# ZnO (zinc blende): choice of pressure for a target band gap

At what pressure does the band gap of ZnO (zinc blende) reach 0.59 eV, within 0.01 eV? Calculations with PBEsol in GPAW 26.7.0 answer this. No setting other than 0, 5, 10 and 15 GPa is open for a run.

First run: 0.70 eV at 15 GPa. The first run sat at the edge of the available settings. It came out too high. Settings on only one side are left to try. The run with 10 GPa gives 0.67 eV. By a straight line through the last two results, the target lies at about -3.3 GPa. 0 GPa is the nearest setting that can be used. It gives 0.59 eV. This is within the tolerance of the target. The search ends.